For GeSb2Te2Se2 (R-3m), we look for the pressure that gives a lattice parameter a of 4.0742 Å within 0.0050 Å. The lattice parameter a is calculated with MACE-MPA-0, using MACE 0.3.16. Runs can be done at 0, 1, 2, 3 and 4 GPa, and at no other setting.

The first run, at 0 GPa, gives 4.1665 Å. At this point the result is too high. It is known that pressure usually shortens the lattice parameters. Applying this, the next setting is 1 GPa, and the run gives 4.1419 Å. The linear estimate from the last two runs is about 3.8 GPa. At 4 GPa, the nearest available setting, the result is 4.0749 Å. This result is within the tolerance, and the search ends after three runs.

The table below lists all runs described above, in the order in which they were made.

```
pressure (GPa)   a (Å)
0               4.1665
1               4.1419
4               4.0749
```